## Searching crystals that contain iron for a target degree of spin polarisation near the Fermi level

Which of 9 crystals that contain iron has a degree of spin polarisation near the Fermi level of 82.5 %, within 2.0 %? We calculate the degree of spin polarisation near the Fermi level with PW91 in GPAW, one candidate after another. For the structures, we rely on a prior relaxation with LDA. Each candidate comes with a known mean atomic mass, collected in the table below.

```
candidate  structure  mean atomic mass (u)
FeCo       CsCl type                    57
MnFe       CsCl type                    55
FeNi       CsCl type                    57
FePd       CsCl type                    81
Fe4C           Pm-3m                    47
Fe4As          Pm-3m                    60
Fe4N           Pm-3m                    47
Fe4P           Pm-3m                    51
FePt       CsCl type                   125
```

Earlier results establish a rule that holds for crystals that contain iron: the mean atomic mass and the degree of spin polarisation near the Fermi level mostly rise together. This rule steers the search.

1. For the first candidate, Fe4C, the calculation yields 50.5 %.
2. Since the result is too low, the next candidate has a higher mean atomic mass. We choose Fe4As (60 u) and obtain 70.5 %.
3. To bring the result up, we take a crystal with a higher mean atomic mass, namely FePd at 81 u. Its result is 83.6 %.

The result matches the target within the tolerance, which identifies this crystal as the one sought.